We look for the strain along [110] under uniaxial stress that brings the density of NaMnSb (P4/nmm) to 4.775 g/cm³. A deviation of 0.005 g/cm³ is allowed. The method is PBEsol, in Quantum ESPRESSO. Runs are possible only at -2, -1, 0, +1 and +2 %.

We begin at 0 % and get 4.809 g/cm³. So far the value is too high. Since stretching a crystal usually lowers its density, we move to +1 %. The result is 4.786 g/cm³. The last step helped, but more is needed. So the next run is at +2 %. It gives 4.761 g/cm³. The results for +1 % and +2 % bracket 4.775 g/cm³. Both miss the tolerance. We report +1 % as the closest, with 4.786 g/cm³. A straight line through the two results gives about +1.4 % for the target.